This report tracks a search for the biaxial strain in the (10-10) plane that brings the volume per atom of SiO2 (P6_222) to 14.28 Å³ within 0.02 Å³, using Tersoff in LAMMPS. Only the settings -1.2, 0, +1.2 and +2.4 % are available for runs.

The first result, at -1.2 %, is 14.14 Å³.
The value so far is too low. Since stretching a crystal usually gives it more volume, the next run used +1.2 %, which gave 14.42 Å³.
A straight line through the last two results meets the target at about 0.0 %, so we run at the nearest available setting, 0 %, and get 14.28 Å³.
The result meets the target of 14.28 Å³ within tolerance, and the search is complete.